The strain along [0001] under uniaxial stress at which Al2O3 (R3m) reaches a target static permittivity

We look for the strain along [0001] under uniaxial stress at which the static permittivity of Al2O3 (R3m) reaches 15.6 within 0.4, and answer this with PBE calculations in Quantum ESPRESSO 7.5. The available settings are 0, +0.8, +1.6 and +2.4 %, and no others.

Our first run uses 0 % and returns 14.3.

A first result below the target at the outermost setting leaves only one direction open. The search therefore turns to +0.8 % and finds 15.7.

The value falls within the tolerance, and the search concludes here.